Among 10 crystals of the CsCl type, a crystal is sought whose elastic constant C12 is 110.4 GPa ± 6.0 GPa. Candidates are calculated one by one with SevenNet-0 in SevenNet 0.13.0.

Known mean nearest-neighbour distance of the candidates (earlier calculations):

\begin{tabular}{lr}
\hline
candidate & mean nearest-neighbour distance (Å) \\
\hline
NaAg & 3.084 \\
InRh & 2.808 \\
MgPd & 2.760 \\
BaZn & 3.567 \\
YIr & 2.977 \\
AlNi & 2.499 \\
MgAu & 2.864 \\
LiGd & 3.250 \\
AlCu & 2.586 \\
ZrRh & 2.863 \\
\hline
\end{tabular}

Earlier results for crystals of the CsCl type show that those with a larger mean nearest-neighbour distance mostly have a lower elastic constant C12. This guides the choice of the next candidate. The first candidate is InRh, with an elastic constant C12 of 143.8 GPa. The result exceeds the target. The next candidate has a larger mean nearest-neighbour distance: YIr (2.977 Å), giving 110.0 GPa. This is the crystal sought. The search is complete after two runs.